For Cd2TeSe (P3m1), the volume per atom is to be brought to 31.62 Å³ within 0.02 Å³ by choosing the biaxial strain in the (11-20) plane. Runs use PET-MAD-S 1.6 in UPET 0.3.1. The available settings are -1.5, -1, -0.5 and 0 %, and no others.

At -1 %, the first calculation gives 31.75 Å³. The value so far is too high. Since stretching a crystal usually gives it more volume, the next setting is -1.5 %, on the side this points to. It gives 31.61 Å³. This is close enough: 31.61 Å³ at -1.5 %. Two runs were needed. Interpolated between runs, the value would be exactly 31.62 Å³ at about -1.464 %.